### Finding the biaxial strain in the (001) plane that gives SiGeO4 (P-42_1m) a chosen band gap

For SiGeO4 (P-42_1m) we are looking for the biaxial strain in the (001) plane that gives a band gap of 3.95 eV, with a tolerance of 0.02 eV. The calculations use r2SCAN in VASP. The list of possible settings is short: -0.8, 0, +0.8 and +1.6 %. Nothing outside that list can be run.

We begin at 0 %, which gives 3.89 eV. The result is too low, and we need a second point to know which way to move. At +0.8 % we get 3.79 eV. Putting a straight line through the last two results puts the target at roughly -0.48 %. The closest setting is -0.8 %, and there we get 3.99 eV. We end up with -0.8 % and 0 %, two neighbouring settings whose results bracket 3.95 eV without either falling within the tolerance. The closer one is -0.8 %, at 3.99 eV. A straight line between them crosses the target at about -0.48 %.